The thickness of a film with (100) faces that gives TaW (Cmmm) a chosen mean nearest-neighbour distance

The target is a mean nearest-neighbour distance of 2.725 Å for TaW (Cmmm), with a tolerance of 0.001 Å. The setting varied is the thickness of a film with (100) faces. Each run uses MACE-MPA-0 in MACE. Calculations could be carried out at 6.5, 8.1, 9.7 and 11.3 Å and at no other settings.

The starting point is 9.7 Å. It gives 2.738 Å.

This is too high. One run does not show which direction to go, so a second run is made at 8.1 Å. It gives 2.725 Å. This is close enough to the target value of 2.725 Å. The search therefore ends.